# Choosing the strain along [001] under uniaxial stress for a target uniaxial stress in B2AsN (P-4m2)

The task is to find the strain along [001] under uniaxial stress at which the uniaxial stress of B2AsN (P-4m2) reaches -5.011 GPa, within 0.600 GPa. We answer this with PBEsol calculations in VASP. The settings we are able to run are -1.6, -0.8, +0.8 and +1.6 %, and no others.

We start at +1.6 % and get 6.422 GPa. The result so far is too high. Since more stretching needs more tensile stress, the next run uses +0.8 %, which gives 3.206 GPa.

A straight line through the last two runs reaches the target at about -1.24 %. The nearest setting available is -1.6 %, which gives -6.385 GPa. With the target between the results at -1.6 % and +0.8 %, the next setting is -0.8 %, which gives -3.209 GPa. Here the search runs out of settings. -5.011 GPa lies between what -1.6 % and -0.8 % give, but both results are outside the tolerance. The nearer one comes from -1.6 %, with -6.385 GPa. A straight line between the two results suggests about -1.25 % as the setting that would reach the target.